### A crystal with a prescribed electron affinity from among sheets that contain selenium

Which of 12 sheets that contain selenium reaches an electron affinity of 3.99 eV, within 0.05 eV? To answer this, I computed the electron affinity of one candidate at a time with HSE06+D3(BJ) in VASP. All calculations start from structures that I relaxed previously with PBE+D3(BJ).

Earlier calculations provide the band gap for each of the candidates. These values are collected in the table below.

| candidate | form | band gap (eV) |
|---|---|---|
| GaInSe2 | 2 layers | 1.80 |
| GaSe | 3 layers | 2.12 |
| Al2SeS | single layer | 2.87 |
| SnSeS | single layer | 1.65 |
| As2Se3 | 3 layers | 0.75 |
| Sb4Se3S3 | 2 layers | 1.48 |
| Sb2Te2Se | single layer | 0.99 |
| Bi2Se2S | single layer | 1.55 |
| GeAsSe | 3 layers | 2.35 |
| Sb2Se3 | 2 layers | 1.21 |
| GeSn2Se6 | 2 layers | 0.87 |
| InSe | single layer | 2.50 |

The choice of candidates was guided by earlier results for sheets that contain selenium, in which a larger band gap was mostly accompanied by a smaller electron affinity.

I began with Al2SeS and found an electron affinity of 3.74 eV. Since the result is below the target, the next candidate was InSe, with a smaller band gap of 2.50 eV. This gave 4.02 eV. The crystal thus meets the criterion, and the search was complete after two runs.